# Picking a crystal by electronic permittivity from crystals that contain lithium

Target: an electronic permittivity of 2.047 (tolerance 0.100) among 9 crystals that contain lithium. I run PBE in VASP 6.6.1 on one candidate after another. I collect the band gap of each candidate from earlier calculations in the table below.

```json
[
  {"candidate": "Li2ZrF6 (P-31m)", "band gap (eV)": 6.717},
  {"candidate": "LiAl5S8 (F-43m)", "band gap (eV)": 2.204},
  {"candidate": "Cs2LiInCl6 (Fm-3m)", "band gap (eV)": 2.765},
  {"candidate": "Li2Be2CS (P4mm)", "band gap (eV)": 1.471},
  {"candidate": "K2LiAlF6 (Fm-3m)", "band gap (eV)": 7.457},
  {"candidate": "Li2TaNbO6 (P4mm)", "band gap (eV)": 1.782},
  {"candidate": "Li2BrCl (R-3m)", "band gap (eV)": 5.023},
  {"candidate": "Ba2LiAgF6 (Fm-3m)", "band gap (eV)": 2.671},
  {"candidate": "LiCuHBr (R3m)", "band gap (eV)": 2.286}
]
```

Earlier results for crystals that contain lithium show that those with a larger band gap mostly have a lower electronic permittivity. I use this to choose the next candidate. I begin with Cs2LiInCl6 and get 3.031. Too high. I switch to a larger band gap, choosing Li2BrCl at 5.023 eV: 3.198. Against the rule of thumb, Li2BrCl takes me further from the target. The band gap alone does not decide it, and I go on. Since the value is too high, I pick Li2ZrF6, whose band gap is larger at 6.717 eV. Result: 2.323. Taking the last two results as a straight line, the target lies at a band gap near 7.251 eV, so I calculate K2LiAlF6 (7.457 eV) next: 2.054. That is the one. I stop here.